Maximum zone-centre phonon frequency without LO shift across crystals of space group P3m1 that contain antimony

Which of 9 crystals of space group P3m1 that contain antimony gives a maximum zone-centre phonon frequency without LO shift of 502.59 cm⁻¹? We accept results within 10.00 cm⁻¹. Calculations use PET-OMAD-S in UPET, one candidate at a time.

For each candidate, the volume per atom is known from earlier calculations. The table lists these values.

```
candidate   volume per atom (Å³)
Al3Sb2As                  26.991
AlBSb2                    23.088
B2SbAs                    15.700
Ga2SbAs3                  25.898
Ga2InBiSb2                31.570
Ga2SbAs                   25.562
AlIn5Sb4P2                30.348
Ga2InBi2Sb                32.635
InBSb2                    25.038
```

The choice is guided by earlier results for crystals of space group P3m1 that contain antimony. They show that a larger volume per atom mostly comes with a lower maximum zone-centre phonon frequency without LO shift.

Candidate 1 is Ga2SbAs. It gives 237.52 cm⁻¹. The value falls short. B2SbAs has a smaller volume per atom, namely 15.700 Å³. We calculate it and get 651.79 cm⁻¹. Too high. We move to a larger volume per atom and try AlBSb2 (23.088 Å³). The result is 527.76 cm⁻¹. A linear estimate from the last two points suggests a volume per atom near 24.587 Å³. The closest remaining crystal is InBSb2, at 25.038 Å³. The result is 501.30 cm⁻¹. This crystal meets the target of 502.59 cm⁻¹ within the tolerance. We stop here, after four runs.